We search 10 crystals of space group Ima2 for one with a band gap of 1.03 eV within 0.08 eV, calculating the band gap with LDA in GPAW for one candidate at a time. Each candidate's mean atomic mass, known in advance, appears in the table below.

```
candidate  mean atomic mass (u)
ZrHfIn                      128
Cs2NiAsI                    105
ZrHfAl                       99
Cs2MgAsI                     98
Cs2FeAsI                    105
InAlSb2                      96
Cs2CoAsI                    105
SiO2                         20
MgZnO2                       30
Ga2AsP                       61
```

For crystals of space group Ima2, earlier results link a higher mean atomic mass to a smaller band gap in most cases, which directs the search.

We start with Cs2FeAsI, whose band gap comes out at 0.00 eV. To bring the value up, we select InAlSb2, whose mean atomic mass of 96 u is lower, and obtain 0.59 eV. The value falls short of the target, and we choose Ga2AsP, whose mean atomic mass is lower at 61 u. It gives 1.02 eV. This crystal meets the requirement, and no further candidates need checking.